This entry searches 12 crystals that contain zinc for a minimum direct gap of 1.02 eV within 0.09 eV, calculating one candidate at a time by PBE+D3 in VASP. I list the mean nearest-neighbour distance of each candidate as found in earlier calculations.

| candidate | structure | mean nearest-neighbour distance (Å) |
|---|---|---|
| ZnCd3Se4 | P-43m | 2.5382 |
| Zn3CdTe2S2 | P-4m2 | 2.4948 |
| Zn2SeS | P-4m2 | 2.3716 |
| ZnS | P6_3mc | 2.3304 |
| Sr2ZnP2 | Ibam | 2.7159 |
| Mg3Zn2O5 | I4/mmm | 2.1061 |
| ZnCd3S4 | P-43m | 2.4216 |
| Mg3ZnO4 | Cmmm | 2.1027 |
| Zn2TeS | P-4m2 | 2.4414 |
| ZnCd3Te4 | P-43m | 2.7260 |
| ZnBe3SeS3 | R3m | 2.1498 |
| MgZnTe2 | P3m1 | 2.6901 |

Earlier results for crystals that contain zinc show that those with a larger mean nearest-neighbour distance mostly have a smaller minimum direct gap, and I use this to guide the choice.

1. A first calculation, for Mg3Zn2O5, gives a minimum direct gap of 3.05 eV.
2. The value exceeds the target. Next comes ZnCd3Se4, with a larger mean nearest-neighbour distance of 2.5382 Å, and it gives 0.70 eV.
3. Drawing a straight line through the two latest results, I expect the target at a mean nearest-neighbour distance of roughly 2.4794 Å. Among those left, Zn3CdTe2S2, at 2.4948 Å, is nearest, and I obtain 0.90 eV.
4. A straight line through the last two results puts the target at a mean nearest-neighbour distance of about 2.4688 Å. Of the candidates left, Zn2TeS comes nearest with 2.4414 Å, and it gives 0.96 eV.

The search is complete after four runs, since this is the crystal sought.